Target: a density of 5.58 g/cm³ for GaSb (wurtzite), to within 0.02 g/cm³. Variable: biaxial strain in the (0001) plane. Calculations: PBEsol, VASP 6.6.1. Calculations are available only at 0, +1.2, +2.4 and +3.6 %.

Run 1: +1.2 %, result 5.47 g/cm³. It is known that stretching a crystal usually lowers its density. As the value so far is too low, the search continued with 0 %. The result was 5.58 g/cm³. At 0 %, with 5.58 g/cm³, the target of 5.58 g/cm³ is met after two runs.